### Finding the biaxial strain in the (10-10) plane that gives HfCo6Ge6 (P6/mmm) the wanted in-plane stress

For HfCo6Ge6 (P6/mmm), the in-plane stress should come to -6.96 GPa, within 0.70 GPa, and the task is to find the biaxial strain in the (10-10) plane that does this. Calculations are made with r2SCAN in the unnamed plane-wave code. The setup allows runs at -1.6, -0.8, +0.8 and +1.6 %, with no settings in between or beyond these.

At +0.8 % the result is 3.32 GPa. The value so far is too high. Since more stretching needs more tensile stress, the next run moves to -1.6 %, which gives -7.43 GPa.

That is close enough to the target of -6.96 GPa, and the search stops after two runs. To reach exactly -6.96 GPa, the interpolation between runs suggests about -1.495 %.